This search varies the pressure for Mn2Ga5 (P4/mbm). The target is a mean nearest-neighbour distance of 2.5252 Å, give or take 0.0030 Å. The calculations use PBEsol in GPAW. We can run at 0, 3, 6 and 12 GPa. No other settings are possible.

At 0 GPa, the first run yields 2.5910 Å.

The current value is too high. The next setting follows from physics, because pressure usually brings the atoms closer together. We choose 6 GPa. It yields 2.5547 Å.

By a linear estimate, the target lies at about 10.9 GPa. The next run is at 12 GPa, the nearest available setting. It yields 2.5256 Å.

The run at 12 GPa gives 2.5256 Å, which meets the target of 2.5252 Å. The search took three runs.

Here are the runs described above, listed in the order made.

```
pressure (GPa)  mean nearest-neighbour distance (Å)
0                                            2.5910
6                                            2.5547
12                                           2.5256
```